This page tracks a search among 13 crystals that contain indium. The goal is a band gap of 1.81 eV, give or take 0.10 eV. Candidates are calculated one by one with HSE06 in VASP. All calculations start from structures relaxed with PBEsol.

The mean atomic mass is already known for every candidate. It is listed below.

| candidate | structure | mean atomic mass (u) |
|---|---|---|
| Sc2Al2GaInN6 | P1 | 34 |
| AlGa3In2As6 | P31m | 76 |
| AlInP2 | P-4m2 | 51 |
| AlGaInSb3 | Pmm2 | 96 |
| Ga3InSb4 | P-43m | 101 |
| In2CS | R3m | 68 |
| In3Sb2As | P3m1 | 110 |
| InBiS2 | P-6m2 | 97 |
| ScInN2 | P-4m2 | 47 |
| Al2In2Bi3P | Pmm2 | 118 |
| AlIn5P6 | P-4m2 | 66 |
| AlIn3Sb3P | R3m | 96 |
| MgIn4CdO8 | F-43m | 52 |

In earlier results for crystals that contain indium, candidates whose mean atomic mass is higher mostly have a band gap that is smaller. We rely on this when choosing.

We start with MgIn4CdO8. The result is 2.98 eV.

This is too high. So we pick a crystal with a higher mean atomic mass: AlGa3In2As6, at 76 u. It gives 0.90 eV.

From a linear estimate, the target sits at a mean atomic mass of about 66 u. AlIn5P6 (66 u) is the closest candidate left. We get 1.84 eV.

This is the crystal the search was after. It took three runs to find it.